This part searches for a value of the biaxial strain in the (001) plane that brings the minimum direct gap of K4Li2AsP (Amm2) to 1.463 eV. Results within 0.010 eV count as a match. The method is r2SCAN, and the program is VASP. Before these calculations, all structures were relaxed with PBE. Results can be computed for -3, -1.5, 0, +1.5 and +3 %, but not for any other setting.

The search begins at 0 %. Here the result is 1.429 eV.

The first result is too low. It is not yet clear which way to go. To find out, a run at -3 % follows. It gives 1.553 eV.

Following a straight line through the last two points, the target lies near -0.8 %. The next run is therefore at -1.5 %. It gives 1.492 eV.

No setting meets the target of 1.463 eV. It falls between the results for -1.5 % and 0 %, which are neighbours. Both results miss the tolerance. The best choice is -1.5 %, which gives 1.492 eV. Linear interpolation puts the target at about -0.8 %.

All runs are collected in the following table. They appear in the order in which they were done.

```
strain (%)  minimum direct gap (eV)
0                             1.429
-3                            1.553
-1.5                          1.492
```